Searching cadmium-doped crystals for a chosen change in volume per atom

Question: which of 8 cadmium-doped crystals has a change in volume per atom of 1.88 %, within 0.09 %? We calculate the change in volume per atom one candidate at a time, using SevenNet-l3i5 in SevenNet.

For each candidate, the distance to the site's neighbours is known from earlier calculations. The table lists these values.

| candidate | crystal structure | defect | mean distance to neighbours (Å) |
|---|---|---|---|
| Cu2HgGeS4 | Pmn2_1 | Cd-doped, cell of 32 atoms | 2.58 |
| Al2CoRu | Heusler | Cd-doped, cell of 32 atoms | 2.63 |
| CaAgP | P-62m | Cd-doped, cell of 27 atoms | 3.07 |
| ZnAl2Se4 | I-4 | Cd-doped, cell of 35 atoms | 2.65 |
| Cu2ZnSnSe4 | I-4 | Cd-doped, +2.4% biaxial strain in the (001) plane, cell of 32 atoms | 2.66 |
| AlInAs2 | P-4m2 | Cd-doped, cell of 32 atoms | 2.66 |
| CuBS2 | I-42d | Cd-doped, cell of 40 atoms | 2.48 |
| In2SbAs | R3m | Cd-doped, cell of 28 atoms | 2.75 |

We pick candidates using earlier results for cadmium-doped crystals. In that group, a larger distance to the site's neighbours mostly means a smaller change in volume per atom.

1. For Cd-doped Al2CoRu, the first candidate, we get 1.53 %.
2. The result is below the target. The next candidate should have a smaller distance to the site's neighbours. We take Cd-doped Cu2HgGeS4, whose distance to the site's neighbours is 2.58 Å, and get -0.19 %.
3. With Cd-doped Cu2HgGeS4, the value moved away from the target. This shows that the distance to the site's neighbours is only a rough guide. Since the value is too low, we look for a smaller distance to the site's neighbours. Cd-doped CuBS2 has 2.48 Å. It gives 1.95 %.

We have our crystal. Cd-doped CuBS2 yields 1.95 %, within range of 1.88 %, after three runs.